Search over the uniaxial strain along x for a target shortest interatomic distance in Ru (hcp)

Objective: the uniaxial strain along x at which Ru (hcp) has a shortest interatomic distance of 2.628 Å, to within 0.001 Å. Method: r2SCAN as implemented in the unnamed plane-wave code. Calculations are available only at the following settings: -2.5, -0.66, -0.37, 0, +5.47 and +5.75 %.

The first setting, 0 %, yields 2.641 Å.

The result so far is too high. Given that stretching a crystal usually moves its atoms apart, -2.5 % is chosen next and yields 2.628 Å.

This agrees with the target within the tolerance. The search ends after two runs.